### Matching a target minimum direct gap among crystals of space group C2/m

Among 8 crystals of space group C2/m, which one reaches a minimum direct gap of 0.879 eV, within 0.060 eV? Calculations with PBEsol in GPAW with local orbitals go through them one at a time. The structures used here had been relaxed beforehand with a different method, r2SCAN. Each candidate's mean atomic mass is already available. Here they are.

| candidate | mean atomic mass (u) |
|---|---|
| Pb8TeSe7 | 146.1 |
| Ca2TaBiO6 | 56.6 |
| Mg5Te3Se2 | 66.2 |
| HfTiGe2O8 | 41.6 |
| Si3Ge2 | 45.9 |
| SiGe3O8 | 31.2 |
| Sn2OF5 | 43.6 |
| In2Ge2O7 | 44.3 |

For crystals of space group C2/m, earlier data suggest the mean atomic mass and the minimum direct gap mostly move in opposite directions: a higher mean atomic mass usually means a smaller minimum direct gap. This steers the search.

1. Candidate one is HfTiGe2O8, and it gives 1.251 eV.
2. The result is above the target. Moving to a higher mean atomic mass, we try Ca2TaBiO6 (56.6 u), which gives 2.367 eV.
3. Here the rule of thumb fails: Ca2TaBiO6 lands further from the target. Mean atomic mass is clearly only part of the picture. The search continues. Because the last value is too high, the next candidate should have a higher mean atomic mass. Pb8TeSe7, at 146.1 u, is chosen and yields 0.303 eV.
4. That is too low, so a crystal with a lower mean atomic mass is next: Mg5Te3Se2, whose mean atomic mass is 66.2 u. It gives 0.888 eV.

That is a match, which ends the search after four runs.